For Al2SeS (R3m), we search for the pressure that yields a lattice parameter a of 3.556 Å, allowing a deviation of 0.004 Å. Each trial is a calculation with LDA in CP2K. The settings available for the runs are limited to 0, 1.5, 3 and 4.5 GPa.

A first calculation at 0 GPa returns 3.606 Å. The result up to this point is too high. It is known that pressure usually shortens the lattice parameters, so the setting has to be shifted accordingly, and with 1.5 GPa the calculation gives 3.579 Å.

From the last two points, a straight line hits the target at about 2.8 GPa. Running at 3 GPa, as close as the settings allow, yields 3.554 Å. This meets the target of 3.556 Å within the tolerance, and so the search is finished.

The table below lists all of the runs described above, in the order in which they were made.

| pressure (GPa) | a (Å) |
|---|---|
| 0 | 3.606 |
| 1.5 | 3.579 |
| 3 | 3.554 |